Solving for biaxial strain in its plane: the film height of InSbTe3 (single layer)

The task: find the biaxial strain in its plane at which InSbTe3 (single layer) has a film height of 7.161 Å, to within 0.020 Å. We compute with PET-MAD-S 1.6 in UPET 0.3.1. Only -3, -1.5, 0, +1.5 and +3 % are available as settings for the runs.

A first run at -3 % returns 7.392 Å.

The run at the extreme setting returns a value above the target. This leaves settings on one side only, and the next candidate there is 0 %. It yields 7.171 Å. This matches the target 7.161 Å within the tolerance, so no further run is needed. The search uses two runs.